So for TiO2 (I4_1/amd), we're looking for the thickness of a film with (101) faces where the mean nearest-neighbour distance comes out at 1.831 Å, within 0.002 Å. The runs are r2SCAN, done in the unnamed code. Runs are possible at 3.5, 7, 10.5 and 14 Å. That's the full list.

The first run is at 14 Å, and it gives 1.873 Å.

Too high at the extreme setting. So we can drop that end and look only the other way. 10.5 Å is next. The result is 1.863 Å.

Good direction. Not enough, though. We push on to 7 Å and get 1.851 Å.

That step went the right way, but not far enough. So we go further, to 3.5 Å. We get 1.830 Å.

That is within the tolerance. We stop here.